Our goal is a crystal with an effective electron mass of 0.304 mₑ, within 0.020 mₑ, chosen from 13 crystals that contain magnesium. The calculations use PBEsol in CP2K, and we run them for one candidate at a time. The following table gives one value per candidate: its minimum direct gap, as found in earlier calculations.

| candidate | structure | minimum direct gap (eV) |
|---|---|---|
| MgTeO4 | Cmcm | 1.7 |
| NaMgCuTe2 | P-4m2 | 0.8 |
| RbNaMg2F6 | P4/mmm | 6.7 |
| Sr2MgWO6 | I4/m | 3.2 |
| Mg4AsBr5 | P-62m | 1.8 |
| MgTiO3 | cubic perovskite | 2.2 |
| MgSeO4 | Cmcm | 3.0 |
| MgSiO3 | C2/m | 4.4 |
| MgPbO3 | R3c | 1.1 |
| Mg2SiSnN4 | I-4 | 2.6 |
| Mg3NCl3 | Pm-3m | 2.3 |
| MgTe | zinc blende | 1.7 |
| MgAlGaO4 | R3m | 2.8 |

Earlier results for crystals that contain magnesium show that those with a larger minimum direct gap mostly have a larger effective electron mass as well. We can use this to guide our choice among the candidates.

We begin the search with MgTe. The result is 0.119 mₑ. Too low. So the next pick has a larger minimum direct gap. MgAlGaO4, with 2.8 eV, gives 0.298 mₑ. Because this result is within the tolerance, this crystal is the one we were looking for.